The question is at which biaxial strain in its plane the minimum optical phonon frequency of WS2 (single layer) reaches 292.9 cm⁻¹, to within 0.4 cm⁻¹. We answer it by calculation with PBEsol in GPAW. The calculations are limited to a fixed set of settings, namely 0, +0.75, +1.5 and +3 %, and no values in between are available.

The first run, at +3 %, gives 286.4 cm⁻¹.

The first run used a setting at one end of the available range, and its value came out too low. Only settings on one side remain, so the next run uses +1.5 %. It gives 291.1 cm⁻¹.

A linear estimate from the last two runs puts the target at roughly +0.93 %. The nearest setting is +0.75 %, which gives 293.1 cm⁻¹.

This result is within the tolerance, so the search is finished.